# Determination of the share of Al replaced by In at which ScAl3O6 (Cm) attains a target mean nearest-neighbour distance

It was to be determined at which share of Al replaced by In the mean nearest-neighbour distance of ScAl3O6 (Cm) comes to 1.985 Å within 0.010 Å. Calculations were performed with VASP 6.6.1 at the SCAN level. For this search, computations are limited to the settings 0, 33.3, 66.7 and 100 %.

At 100 %, a value of 2.072 Å was obtained in the first run.

A value above the target was obtained in the first run, which used a setting at one end of the range. The search is therefore continued on the one remaining side, with 66.7 %. The result is 1.978 Å.

The target of 1.985 Å is thus met within the tolerance, and the search is ended after two runs.